To find where the minimum direct gap of SnO2 (rutile) equals 0.893 eV within 0.009 eV, we vary the biaxial strain in the (001) plane and calculate each setting with PBE in GPAW. All crystal structures are relaxed beforehand with PBEsol. We compute this quantity only at -1.5, -1, -0.5 and 0 %.

At −1 %, the calculation yields 0.864 eV. The value falls short of the target. Since one run does not reveal the direction, we calculate a second point at −0.5 % and obtain 0.817 eV. Drawing a straight line through the two latest results places the target at about −1.31 %. At the nearest setting, −1.5 %, we find 0.911 eV. No setting meets the tolerance. The target of 0.893 eV lies between the results for the neighbouring settings −1.5 % and −1 %, but neither falls close enough. The closest is −1.5 %, with 0.911 eV, and a straight line between the two results reaches the target at about −1.31 %.